To locate the share of F replaced by Cl giving a lattice parameter a of 6.402 Å (within 0.060 Å) for SrF2 (fluorite), a series of PBEsol calculations was run in Quantum ESPRESSO. The grid of settings comprised 0, 25, 50, 87.5 and 100 % only.

The search began at 25 %, where the value was 6.154 Å.

The value was too low. To establish which way to proceed, a second run was carried out at 87.5 %, with the result 6.795 Å.

The straight line through the previous two runs crossed the target at about 49 %. At 50 %, the setting nearest to this, the value was 6.443 Å.

The value was within the tolerance, and the search was complete after three runs.

All runs described above are listed in the table below in the order in which they were performed.

| share replaced (%) | a (Å) |
|---|---|
| 25 | 6.154 |
| 87.5 | 6.795 |
| 50 | 6.443 |